For B2TeS2 (I4_1md), we looked for the pressure at which the lattice parameter a was 6.05 Å, give or take 0.01 Å. We ran PBEsol in GPAW at one setting after another. We restricted ourselves to 0, 1.5, 3 and 4.5 GPa, because no calculations could be carried out at any other setting.

As a starting point we chose 0 GPa. The result was 6.16 Å.

We were too high at this stage. Since pressure usually shortens the lattice parameters, we moved to 1.5 GPa, on the side that should correct this. That run gave 6.12 Å.

The last two runs defined a straight line, which met the target at about 4.1 GPa. We chose 4.5 GPa as the nearest setting, and it gave 6.05 Å.

That was close enough, and the search ended here.